Target: an in-plane stress of -1.565 GPa for GaInSbP (Pmm2), within 0.300 GPa. The setting varied is biaxial strain in the (100) plane, and each run uses PBEsol in Quantum ESPRESSO. Only the following settings can be calculated: -2.4, -1.2, +1.2 and +2.4 %.

First run: 2.602 GPa at +2.4 %.

With the result too high and given that more stretching needs more tensile stress, the search moves to -1.2 %: -1.504 GPa. This is within the tolerance, so the search ends.